### Finding a given lattice parameter b among crystals of space group Pmmn that contain nitrogen

The target is a lattice parameter b of 5.287 Å, within 0.050 Å, among 10 crystals of space group Pmmn that contain nitrogen. Each candidate's lattice parameter b is calculated in turn with MACE-MPA-0 in MACE. For every candidate, the mean atomic mass is known in advance:

<table>
<tr><th>candidate</th><th>mean atomic mass (u)</th></tr>
<tr><td>ScAlN2</td><td>25.0</td></tr>
<tr><td>CrAl2N3</td><td>24.7</td></tr>
<tr><td>InBN2</td><td>38.4</td></tr>
<tr><td>Al2GaN3</td><td>27.6</td></tr>
<tr><td>Al2RuN3</td><td>32.8</td></tr>
<tr><td>Zr2HfN3</td><td>67.2</td></tr>
<tr><td>HfVN2</td><td>64.4</td></tr>
<tr><td>ZrTiN2</td><td>41.8</td></tr>
<tr><td>TiAlN2</td><td>25.7</td></tr>
<tr><td>ScGaN2</td><td>35.7</td></tr>
</table>

Earlier results for crystals of space group Pmmn that contain nitrogen show that those with a higher mean atomic mass mostly have a larger lattice parameter b. I used this to choose the candidates. I started with ZrTiN2. Its lattice parameter b comes out as 4.469 Å. Since the value is too low, the next choice is HfVN2, whose mean atomic mass is higher at 64.4 u. The result is 5.264 Å. This is the crystal I was looking for, so the search ends here.